To find a crystal with a Debye temperature of 318.72 K (tolerance 20.00 K) among 11 crystals that contain sulfur, we calculated candidates individually with AM05 in VASP 6.6.1. As a starting point, the following table gives the volume per atom of each candidate from earlier calculations.

| candidate | volume per atom (Å³) |
|---|---|
| SnS (rock salt) | 23.712 |
| BeS (zinc blende) | 14.254 |
| Be4SO3 (P-43m) | 8.598 |
| Mg2SeS (P-4m2) | 24.513 |
| SrS (rock salt) | 27.045 |
| Hg2SeS (P-4m2) | 27.507 |
| Zn2SO (P-4m2) | 15.284 |
| CdS (wurtzite) | 25.056 |
| WS3 (ReO3 type) | 24.941 |
| Zn2SeS (P-4m2) | 20.939 |
| Cd2SeS (P-4m2) | 26.743 |

Among crystals that contain sulfur, a larger volume per atom has mostly gone with a lower Debye temperature in earlier results. The search was guided by this relation. The first candidate, Be4SO3, gives a Debye temperature of 1020.09 K. Being too high, the value calls for a larger volume per atom. For CdS, with 25.056 Å³, the result is 224.94 K. Assuming a linear relation between the last two points, the target corresponds to a volume per atom of roughly 23.115 Å³. Among the candidates left, SnS is closest at 23.712 Å³, and it yields 290.88 K. The result falls short of the target. Moving to a smaller volume per atom, we calculated Zn2SO (15.284 Å³) and obtained 367.77 K. Following the linear estimate of about 20.660 Å³ for the volume per atom, the next candidate was Zn2SeS (20.939 Å³), which yields 310.29 K. With this result within the tolerance, the crystal meets the target of 318.72 K, and no further candidates were examined.